## Locating the pressure that yields a desired lattice parameter c for Cd3TeC (Pmmm)

Using GPAW with PBE, we search for the pressure that brings the lattice parameter c of Cd3TeC (Pmmm) to 7.01 Å within 0.01 Å. No setting other than 0, 1, 2 and 4 GPa can be sampled.

A first calculation at 0 GPa returns 7.06 Å. 1 GPa is chosen next because the value is too high and pressure usually shortens the lattice parameters. This run gives 7.01 Å. No further adjustment is required, as this result meets the tolerance.